The question is at which share of Se replaced by S the effective electron mass of Se (P3_221) comes to 0.67 mₑ to within 0.20 mₑ. It is answered by calculations with PBE+D3(BJ) in GPAW 26.7.0. No setting other than 0, 33.3, 66.7 and 100 % can be used in the runs.

Starting at 100 %, the calculation yields 1.26 mₑ. The first run used an end setting of the range and its result was too high, so only settings on one side remain. The next is 33.3 %, which gives 0.19 mₑ.

The last two runs, joined by a straight line, place the target at about 63 %. At 66.7 %, the nearest setting available, the result is 0.32 mₑ. The target of 0.67 mₑ falls between the results for 66.7 % and 100 %, which are neighbouring settings, and no available setting lies between them. Both results miss the tolerance. The better of the two is 66.7 %, with 0.32 mₑ, and a straight-line estimate puts the target at about 79 %.